This search covers 13 sheets that contain silicon. The aim is a band gap of 1.639 eV, within 0.070 eV, calculated with PBEsol in GPAW, one crystal after another.

Earlier calculations supply the mean nearest-neighbour distance of the candidates. They appear in the following table.

| candidate | mean nearest-neighbour distance (Å) |
|---|---|
| Si4BrN4Cl3 | 2.005 |
| Si5C3 | 1.858 |
| In2Si2Te5S | 2.462 |
| InSiTeS2 | 2.321 |
| SiPbAs2 | 2.452 |
| ZrSiTe | 2.759 |
| Si3AsP2 | 2.290 |
| MgSi12 | 2.305 |
| Ta2SiS2 | 2.498 |
| In2Si2TeS5 | 2.281 |
| SiSnSe4 | 2.518 |
| SiGeSe2S2 | 2.381 |
| Ta2SiSe2 | 2.548 |

For sheets that contain silicon, earlier results link a larger mean nearest-neighbour distance to a smaller band gap in most cases. That guides which candidate comes next.

First candidate: ZrSiTe. Its band gap comes out at 0.000 eV. We need a higher value and turn to InSiTeS2, with a smaller mean nearest-neighbour distance of 2.321 Å. It returns 1.528 eV. We fit a straight line to the last two results and find a mean nearest-neighbour distance of about 2.289 Å. Among the rest, Si3AsP2 (2.290 Å) is nearest. It gives 1.482 eV. Against expectation, Si3AsP2 takes us further from the target. Clearly the mean nearest-neighbour distance is not the only factor. We carry on. Since the value is too low, we try In2Si2TeS5, which has a smaller mean nearest-neighbour distance (2.281 Å). Result: 1.667 eV. This crystal is the one the search looks for, so it stops here.